This section describes a search for the share of S replaced by P that brings the lattice parameter a of LaS (rock salt) to 6.0182 Å, within a tolerance of 0.0080 Å. All runs used PBE in SIESTA 5.4.2. Runs could be performed only at 0, 25, 50, 75 and 100 %.

Starting at 50 %, we obtain 5.9836 Å. The result is too low, but with only one point the direction of change is unknown. A second run at 0 % gives 5.9075 Å.

Fitting a straight line to the last two points gives an estimate of about 73 %. The next run is at the nearest available setting, 75 %, and gives 6.0202 Å. This is within the tolerance of the target, and the search ends here.